# Tuning the minimum optical phonon frequency of MgO (wurtzite) through the strain along [0001] under uniaxial stress

At which strain along [0001] under uniaxial stress does the minimum optical phonon frequency of MgO (wurtzite) reach 186.61 cm⁻¹, within 0.60 cm⁻¹? We answer this with calculations using PBEsol in GPAW. Settings in between cannot be run. The allowed settings are 0, +0.8, +1.6 and +2.4 %.

At 0 %, the first run gives 190.96 cm⁻¹. The first run was made at an extreme setting. Its result was too high. That leaves only the settings on one side. The next choice is +1.6 %, which gives 182.67 cm⁻¹.

The last two runs give a linear estimate of about +0.84 %. The nearest available setting is +0.8 %. There we get 186.57 cm⁻¹. The result agrees with 186.61 cm⁻¹ within the tolerance. The search ends after three runs.